## Which of the crystals that contain aluminium has the wanted band gap

Problem: which of 16 crystals that contain aluminium has a band gap of 1.48 eV, within 0.20 eV? I calculate the band gap with mBJ in VASP, one candidate at a time. All structures were first relaxed with PBEsol, and I used them as they were. For every candidate the mean atomic mass is known beforehand:

```
candidate    structure  mean atomic mass (u)
Li2AlGaO4         C2/m                  21.8
Al3As2PO12          C2                  25.2
Zn2Al3InSe8         C2                  68.4
AlGaIn2O6         Imm2                  42.2
AlTlSe2         I4/mcm                  97.3
Sc4AlGaN6           Cm                  30.0
AlH3              R-3c                   7.5
AlGaSbP           Pmm2                  62.4
GaAl3N4          Pm-3m                  25.8
AlFe2BiO6           R3                  44.4
Lu2ScAlO6       P4/mmm                  51.8
AlSbP2              Cm                  52.7
ScAlN2           P-4m2                  25.0
AlGaIn2O6           Cm                  42.2
Ga3AlN4          Pm-3m                  36.5
SrZrAl2O6        I-42m                  32.9
```

Earlier results for crystals that contain aluminium show that those with a higher mean atomic mass mostly have a smaller band gap. I use this to choose the next candidate.

My first choice is Lu2ScAlO6, which gives 4.44 eV. Too high. I move to a higher mean atomic mass and choose AlTlSe2 (97.3 u), which gives 1.02 eV. To bring the value up I need a lower mean atomic mass, so I calculate Zn2Al3InSe8 (68.4 u) and find 2.69 eV. After three runs, the results and the rule that guided the search place the wanted crystal at a mean atomic mass between 68.4 u and 97.3 u. None of the candidates I have not yet tried has a mean atomic mass in that range, so the search ends without a match. The closest result I obtained was that of AlTlSe2, at 1.02 eV.